Our goal here: a mean nearest-neighbour distance of 2.402 Å for Ga5As2P3 (R3m), within 0.001 Å, by choosing the right strain along [1-100] under uniaxial stress. All runs are done with PET-OMat-S in UPET 0.3.1. The available settings are -4.5, -3, -1.5 and 0 %. Nothing in between can be computed.

At 0 %, our first calculation gives 2.407 Å. The result so far is too high. Since stretching a crystal usually moves its atoms apart, the next run uses -3 %, which gives 2.392 Å. From the last two runs, a linear estimate puts the target at roughly -1.0 %. We run at -1.5 %, as close as we can get, and obtain 2.401 Å. The result lies within the tolerance, which completes the search.

The following table gives each run mentioned so far, in the order in which it was made.

```
strain (%)	mean nearest-neighbour distance (Å)
0	2.407
-3	2.392
-1.5	2.401
```